Finding the biaxial strain in the (010) plane that gives Ni3Sn2Bi2 (C2/m) the wanted volume per atom

To find the biaxial strain in the (010) plane that brings the volume per atom of Ni3Sn2Bi2 (C2/m) to 19.144 Å³, within a tolerance of 0.030 Å³, a sequence of PET-OMat-S calculations was run with UPET. Calculations are available only at -3, -2, -1 and 0 %, so the answer has to be drawn from these settings.

The first run, at 0 %, gives 19.727 Å³. The result so far was too high, and since stretching a crystal usually gives it more volume, the next run used -2 %, which gave 19.338 Å³. On a linear estimate the target lies at about -3.0 %, and at -3 %, the nearest setting available, one obtains 19.146 Å³. As this result falls within the tolerance around the target of 19.144 Å³, the search stopped at this point.